Task: set the pressure so that the lattice parameter a of BaSnSO2 (P4/mmm) is 4.1781 Å, within 0.0050 Å. Method: PET-MAD-S 1.6. Program: UPET. The choice of setting is limited to 0, 2.5, 5 and 10 GPa.

First run at 0 GPa. Result: 4.2306 Å. The value so far is too high. Since pressure usually shortens the lattice parameters, the next setting is 2.5 GPa. It gives 4.2035 Å.

From the last two runs, a straight line puts the target at about 4.8 GPa. At 5 GPa, the closest setting, the run gives 4.1790 Å. This is within the tolerance. The search ends.